In this part we want to find the share of W replaced by Au at which the volume per atom of W (bcc) reaches 16.90 Å³, within 0.09 Å³. To answer this we ran calculations with PBE in VASP 6.6.1. The runs were limited to 0, 25, 50, 75 and 100 %, so no other settings were available to us.

At 75 %, the result is 17.29 Å³. This is too high, and one run cannot tell us which way to go, so we tried 100 % next. It gives 18.01 Å³. Drawing a straight line through the last two results puts the target near 61 %, so we ran the closest available setting, 50 %, and got 16.87 Å³. We stopped here, since this result is within the tolerance. In total the search took three runs.